I looked for the biaxial strain in the (0001) plane that brings the strain normal to the plane of AlN (wurtzite) to 0.85 %, within 0.09 %, using revPBE+D3(BJ) in Quantum ESPRESSO 7.5 and trying one setting after another. I should add that I can only run the calculations at -1.5, -0.75, +0.75 and +1.5 % and at nothing in between.

At -0.75 %, the first calculation came out at 0.44 %. The value so far was too low, and since a crystal that is stretched in a plane usually gets thinner across it, the next setting had to lie on the side that corrects this. I chose -1.5 %, which gave 0.86 %.

This run, at -1.5 %, gave 0.86 %, which is close enough to 0.85 %, and so two runs were enough. Exactly 0.85 % would lie at about -1.482 %, going by an interpolation between the runs.